### Finding the biaxial strain in the (001) plane that gives Hf2SiSnO8 (I-4m2) a chosen minimum direct gap

For Hf2SiSnO8 (I-4m2), the question is which biaxial strain in the (001) plane gives a minimum direct gap of 4.25 eV within 0.01 eV. It is answered with r2SCAN+rVV10 calculations, run in VASP. The calculations start from structures that had been relaxed beforehand with LDA. Only the settings 0, +1, +2 and +3 % are available for runs.

Starting at +2 %, the calculation gives 4.20 eV. This lies below the target. To see which way the value moves, a second run is made at +1 %, which gives 4.24 eV. The result lies within the tolerance, and the search stops here.